Our target is an in-plane stress of 0.9 GPa for CdSn3Se2S2 (R-3m), with a tolerance of 0.1 GPa. The setting we vary is the biaxial strain in the (0001) plane, and each run uses LDA in CP2K 2026.2. In this workflow the setting can take the values -1, -0.5, +0.5 and +1 % and nothing in between.

At -0.5 %, the first calculation gives -0.5 GPa.

The next run uses +1 %. It was chosen because the value so far is too low and because more stretching needs more tensile stress. The result is 0.9 GPa.

With that, the target is reached within the tolerance and the workflow stops.